**Finding a crystal with a target ionisation energy among films with (11-20) faces**

The task: find, among 11 films with (11-20) faces, a crystal whose ionisation energy comes within 0.1 eV of 7.1 eV. GPAW 26.7.0 computes one candidate after the other with PBE0@PBE. The structures come from an earlier relaxation with LDA. Earlier work has calculated the band gap for all candidates. The table lists them.

| candidate | crystal structure | film | band gap (eV) |
|---|---|---|---|
| NaAlSeS(11-20) | R3m | 12.6 Å | 3.69 |
| B3SbAsP(11-20) | P3m1 | 6.8 Å | 1.60 |
| Zn2CdTe3(11-20) | P3m1 | 4.3 Å | 3.78 |
| Si3Ge(11-20) | P3m1 | 3.8 Å, H-capped | 4.38 |
| Mg3ZnO4(11-20) | P3m1 | 4.8 Å | 4.82 |
| AlGaSbAs(11-20) | R3m | 8.3 Å | 1.99 |
| Mg2ZnCdO4(11-20) | P3m1 | 4.9 Å | 4.18 |
| Cs2ICl(11-20) | R-3m | 10.0 Å | 5.41 |
| SnC(11-20) | wurtzite | 5.3 Å, H-capped | 4.60 |
| NaNbO3(11-20) | R3c | 5.4 Å | 5.96 |
| InAlN2(11-20) | P3m1 | 6.6 Å | 2.91 |

Earlier data on films with (11-20) faces suggest that the band gap and the ionisation energy rise together: a larger band gap mostly comes with a higher ionisation energy. The choice of candidates follows this.

For B3SbAsP(11-20), the first candidate, the calculation returns 5.7 eV. To raise the value, we try SnC(11-20), with a band gap of 4.60 eV, which is larger. It returns 5.9 eV. Too low. We turn to NaNbO3(11-20), whose band gap is larger at 5.96 eV, and obtain 7.2 eV. That matches the target of 7.1 eV, and the search ends after three runs.